At which biaxial strain in the (001) plane would the volume per atom of Pt2Te2SeS (Pm) come to 22.3 Å³, within 0.1 Å³? We answered this with r2SCAN+rVV10 runs in VASP 6.6.1. Runs were possible only at -2, -1, 0, +1 and +2 %.

We started at 0 %, which gave 21.9 Å³.
The value was too low. Since stretching a crystal usually gives it more volume, the next run used +2 %, which gave 22.5 Å³.
From a straight line through the last two points, the target lay at about +1.3 %. The run at +1 %, the nearest setting, gave 22.2 Å³.
This met the target of 22.3 Å³ within the tolerance after three runs in total.

All runs are collected in the following table in the order they were carried out.

| strain (%) | volume per atom (Å³) |
|---|---|
| 0 | 21.9 |
| 2 | 22.5 |
| 1 | 22.2 |